The task is to find the biaxial strain in the (001) plane that gives TaNbN2 (Imm2) a density of 11.478 g/cm³. The result may differ from the target by 0.030 g/cm³. Each run uses r2SCAN in VASP 6.6.1. We can run calculations at the following settings only: 0, +0.8, +1.6 and +2.4 %.

At 0 %, the first run gives 11.563 g/cm³.

The last value was too high. It is known that stretching a crystal usually lowers its density. We therefore try +0.8 %. With this setting the result is 11.430 g/cm³. Settings 0 % and +0.8 % sit next to each other in the range. Their results bracket the target of 11.478 g/cm³. Yet both are outside the tolerance. We report +0.8 % as the closest, with 11.430 g/cm³. A linear estimate between them gives about +0.51 %.